Determination of the biaxial strain in the (001) plane at which Ga2AsN (Cm) attains a prescribed volume per atom

The following question is considered: at which biaxial strain in the (001) plane is a volume per atom of 16.748 Å³ obtained for Ga2AsN (Cm), within 0.020 Å³? It is answered by calculations with r2SCAN in VASP 6.6.1. The settings open to calculation are restricted to -1, -0.5, 0, +0.5 and +1 %.

A value of 16.544 Å³ results from the first run, at 0 %. Because the current result is too low and stretching a crystal usually gives it more volume, the search proceeds to +0.5 %. The value found there is 16.646 Å³.

If the last two runs are joined by a straight line, the target is reached at about +1.00 %. The nearest setting that can be used is +1 %, where the value is 16.746 Å³. The target of 16.748 Å³ is reached at +1 %, where 16.746 Å³ is found, and the search is concluded after three runs.